Which of 8 films that contain oxygen has an electron affinity of 2.99 eV, within 0.04 eV? To answer this, the candidates are calculated one at a time with LDA in VASP 6.6.1.

The following table collects known values. It lists the band gap of each candidate, as found in earlier calculations.

| candidate | crystal structure | film | band gap (eV) |
|---|---|---|---|
| SiPbO4(100) | Pmn2_1 | 6.0 Å | 0.368 |
| CdSnO3(0001) | – | 15 Å, Cd at the surface | 1.539 |
| ScInCdO4(11-20) | R3m | 3.4 Å | 2.044 |
| BaSnPbO4(001) | – | 13 Å, Pb at the surface | 2.394 |
| MgGaInO4(11-20) | R3m | 8.3 Å | 1.858 |
| Mg2ZnO3(10-10) | P-3m1 | 5.1 Å | 1.925 |
| Zr2TeSO2(100) | P2_1 | 17.4 Å | 0.963 |
| Ti3O5(001) | Cmcm | 4.9 Å | 0.698 |

Earlier work on films that contain oxygen gives a rule. A larger band gap mostly means a smaller electron affinity. The search follows this rule.

MgGaInO4(11-20) is the first candidate. Its electron affinity is 4.43 eV.

This lies above the target. A crystal with a larger band gap is tried next: BaSnPbO4(001), at 2.394 eV. The result is 3.01 eV.

So this crystal meets the target of 2.99 eV. The search stops.